Data on Ga2Au (antifluorite): strain along [001] under uniaxial stress and the resulting volume per atom

At which strain along [001] under uniaxial stress does the volume per atom of Ga2Au (antifluorite) come to 18.87 Å³, within 0.01 Å³? Calculations with PBEsol in the unnamed plane-wave code are used to answer this. Calculations are available only at the following settings: -1.5, 0, +1.5 and +3 %.

At 0 %, the first run yields 18.78 Å³. It is known that stretching a crystal usually gives it more volume. With the current value too low, the next run therefore uses +3 % and returns 18.87 Å³. The result agrees with the target of 18.87 Å³ within the tolerance, so the search stops here.